To find which of 10 crystals of four elements reaches a band gap of 2.076 eV within 0.080 eV, the candidates are calculated one by one with LDA in GPAW 26.7.0. All calculations start from structures relaxed earlier with PBE. The following table gives the known mean atomic mass of every candidate.

\begin{tabular}{lr}
\hline
candidate & mean atomic mass (u) \\
\hline
SrCaZr2O6 (I-42m) & 40.6 \\
K2RuBr3Cl3 (R3m) & 58.4 \\
GaInSbN (Pmm2) & 80.1 \\
Sr2MgMoO6 (I4/m) & 39.1 \\
Li2BiSbO6 (Amm2) & 44.1 \\
TaPb2BiO6 (P4/mmm) & 90.0 \\
AlGa6InN8 (P-42m) & 42.0 \\
NaLi3TiSe4 (P-43m) & 45.3 \\
Al5GaAs2P4 (Pm) & 39.9 \\
CsRbSn2I6 (P4/mmm) & 121.7 \\
\hline
\end{tabular}

Within crystals of four elements, earlier results show that the band gap is mostly smaller where the mean atomic mass is higher. This tendency guides the selection.

For AlGa6InN8, the first candidate, the band gap comes out as 1.485 eV. The result is too low, so the next candidate should have a lower mean atomic mass: Sr2MgMoO6, at 39.1 u, which gives 2.096 eV. Here the tolerance is met, and this crystal is the one that was looked for.